Looking through crystals that contain tantalum for a given formation energy

The goal is a formation energy of −2.40 eV/atom, with a tolerance of 0.04 eV/atom, among 10 crystals that contain tantalum. We work through them one by one with PBEsol calculations in VASP. The mean atomic mass of every candidate is known in advance, so here it is.

| candidate | structure | mean atomic mass (u) |
|---|---|---|
| HfTa2NbMo4 | P4/mmm | 127 |
| Ta2CS | R-3m | 101 |
| TaPtSi4 | Amm2 | 81 |
| K4Ta3NbS12 | R3m | 59 |
| Ta2B | Pbcn | 124 |
| TiTa2C3 | P-3m1 | 74 |
| TiTaAlW | F-43m | 110 |
| HfTa3N4 | C2/m | 97 |
| TaPdGe | P4/nmm | 120 |
| Ta2AsPO10 | C2 | 45 |

So for crystals that contain tantalum, the earlier results suggest a rule: when the mean atomic mass is higher, the formation energy is mostly higher too. We use that to pick candidates.

First we calculate Ta2B. The result is −0.29 eV/atom.

We're over the target, so the next candidate should have a lower mean atomic mass. Ta2AsPO10 has 45 u, and it comes out at −2.37 eV/atom.

So this crystal is the match, and the search ends after two runs.